At which thickness of a film with (110) faces does the electron affinity of CdSe (zinc blende) come to 3.96 eV, within 0.03 eV? Calculations with HSE06@PBE, performed in GPAW, are used to answer this. Prior to these calculations, all structures were relaxed with r2SCAN. Only the following settings can be evaluated: 4.3, 6.5, 8.7 and 10.9 Å.

The starting point is 4.3 Å. The result there is 3.63 eV. The first run, at the extreme setting, fell short of the target. The search is thus confined to one side, and the next run, at 6.5 Å, gives 3.97 eV. This meets the target: at 6.5 Å, the value is 3.97 eV. In total, two runs were required.